**Adjustment of pressure to reach the required volume per atom of HfTi7Si7Ge (Pm)**

At which pressure does the volume per atom of HfTi7Si7Ge (Pm) come to 14.98 Å³, within 0.02 Å³? PBE calculations in CP2K were used to find out. The available runs covered 0, 1.5, 3 and 4.5 GPa, and nothing in between or beyond.

The search started at 0 GPa, which gave 15.44 Å³. Because pressure lowers the volume per atom, and because the value so far was too high, the search continued with 3 GPa. This run gave 15.13 Å³.

By linear estimate from the two latest runs, the target lay near 4.5 GPa. The next run used 4.5 GPa and gave 14.98 Å³. That value lay within the tolerance, and the search was closed.

A complete log of the runs, in order of execution, follows.

| pressure (GPa) | volume per atom (Å³) |
|---|---|
| 0 | 15.44 |
| 3 | 15.13 |
| 4.5 | 14.98 |